The aim is to find, among 14 crystals of three elements, one with a volume per atom of 21.45 Å³ within 0.80 Å³. Candidates are calculated one by one using rev-vdW-DF2 in VASP.

The mean atomic mass of each candidate is already known and is listed below.

```
candidate         mean atomic mass (u)
Si2H2O3 (R-3)                       15
SiGe2C3 (P3m1)                      35
Mo2TeSe3 (P3m1)                     93
GeSn2Pb3 (P3m1)                    155
ZrSn3Te8 (Cm)                      122
ZnHgSe2 (C2/m)                     106
B2AsN (C2/m)                        28
GeSn3Se8 (P2/m)                     88
Sn5Se7S3 (P3m1)                     83
LaSnO (P4/nmm)                      91
Pb3Te2Se (P-3m1)                   159
CdGeSe2 (I4/mcm)                    86
MoSnS4 (P-6m2)                      57
InAuPd2 (P4/mmm)                   131
```

The search draws on a trend seen in earlier results for crystals of three elements, where a higher mean atomic mass mostly comes with a larger volume per atom.

The first candidate is Pb3Te2Se, with a calculated volume per atom of 32.73 Å³. Too high. The next choice is Mo2TeSe3, whose mean atomic mass of 93 u is lower, and it yields 21.62 Å³. This is the crystal the search was looking for, so it ends here.